**Tuning ZnS (zinc blende) to a chosen volume per atom by varying the share of S replaced by Se**

For ZnS (zinc blende), we look for the share of S replaced by Se at which the volume per atom comes to 19.661 Å³ within 0.200 Å³. All runs use Stillinger-Weber and are done in LAMMPS 22 Jul 2025. Runs can be done at 0, 25, 50 and 100 %, but not at any setting in between or beyond.

We start at 50 % and get 21.477 Å³. We are above the target, and with only one run we cannot say which way to go. Trying 100 % gives 22.774 Å³. This took us further from the target, so we switch sides and run at 25 %. The result is 20.808 Å³. The direction was right, but the step fell short. Continuing to 0 % gives 19.748 Å³. This result is close enough, so no further runs are needed.